At which biaxial strain in the (001) plane does the density of Ga3InAsP3 (Cm) reach 4.829 g/cm³, within 0.009 g/cm³? Calculations with PBEsol in VASP 6.6.1 answer this. We can run the calculation at -3, -2, -1 and 0 % only.

The calculation at 0 % comes first. It gives 4.653 g/cm³. So far the value is too low. Since stretching a crystal usually lowers its density, we move to −1 %. The result is 4.710 g/cm³. A linear estimate from the last two runs gives about −3.1 %. The closest setting we can use is −3 %. The result is 4.829 g/cm³. This is within the tolerance. The search ends.